The question addressed is which of 10 crystals that contain gallium has a band gap of 2.5 eV, within 0.1 eV. The band gap is calculated one candidate at a time with PBEsol in GPAW 26.7.0.

The table below lists the known mean atomic mass of each candidate.

| candidate | structure | mean atomic mass (u) |
|---|---|---|
| GaIn2P3 | Imm2 | 65 |
| Ga4Si2SeS | I-4 | 56 |
| CsGaCl3 | Fm-3m | 62 |
| AlGaSb4As6 | P3m1 | 86 |
| Al2Ga2SbAs3 | R3m | 67 |
| KGaS2 | I-42d | 43 |
| GaTlSb2 | P4/mmm | 129 |
| Ga2Cd2BiSbS8 | C2 | 68 |
| Al3GaTe4 | I-42m | 83 |
| Ga2InCu3Se3S3 | P31m | 65 |

In choosing candidates, use is made of earlier results for crystals that contain gallium, in which a smaller band gap was mostly found where the mean atomic mass was higher.

A first calculation was made for Ga2Cd2BiSbS8, giving 0.9 eV.

Since the result was too low, KGaS2 was chosen next for its lower mean atomic mass of 43 u. A value of 2.5 eV was obtained.

This crystal is therefore taken to be the one sought, and the search is concluded after two runs.